The question was which of 14 films with (010) faces has an ionisation energy of 7.1 eV, to within 0.1 eV. I calculated the ionisation energy for one candidate at a time with SCAN in VASP. Bear in mind that the structures were relaxed with a different method, PBE, before these runs.

Earlier calculations already give us the band gap for every candidate, listed here:

\begin{tabular}{lrrr}
\hline
candidate & crystal structure & film & band gap (eV) \\
\hline
BeCd2Se2S(010) & Imm2 & 18.4 Å & 1.57 \\
GeSnN2(010) & Ima2 & 11.7 Å & 0.79 \\
PbCO3(010) & Pnma & 10.5 Å & 3.79 \\
YScInN3(010) & – & 7 Å, Y at the surface & 1.57 \\
YSc3Al2In3N9(010) & – & 7 Å, Al at the surface & 1.05 \\
NaAlO2(010) & Pna2\_1 & 3.5 Å & 3.05 \\
NbVO5(010) & Cm & 5.6 Å & 2.37 \\
AlGa2AsPN(010) & – & 7 Å, As at the surface & 2.04 \\
TiSiO4(010) & Cmmm & 15.9 Å & 1.25 \\
Ga5Sb2As3(010) & Cm & 6.3 Å & 0.35 \\
Al2InAs3(010) & Imm2 & 6.2 Å & 0.41 \\
SiGe2C3(010) & Cm & 6.4 Å & 0.37 \\
ZnAs(010) & Pbca & 11.0 Å & 0.98 \\
Si2N2O(010) & Cmc2\_1 & 11.1 Å & 3.47 \\
\hline
\end{tabular}

Among films with (010) faces, a larger band gap usually goes with a higher ionisation energy, at least in earlier results. That steered which candidates I picked.

Al2InAs3(010) was calculated first and gave an ionisation energy of 5.4 eV.

That is too low, so the next candidate had a larger band gap: AlGa2AsPN(010), at 2.04 eV. It gave 5.7 eV.

Too low, so I moved to a crystal with a larger band gap, namely Si2N2O(010) (3.47 eV), which gave 6.9 eV.

A straight line through the last two results puts the target at a band gap of about 3.71 eV. Of those left, PbCO3(010) comes nearest with 3.79 eV, and it gave 7.1 eV.

So the answer is PbCO3(010), at 7.1 eV, found in four runs.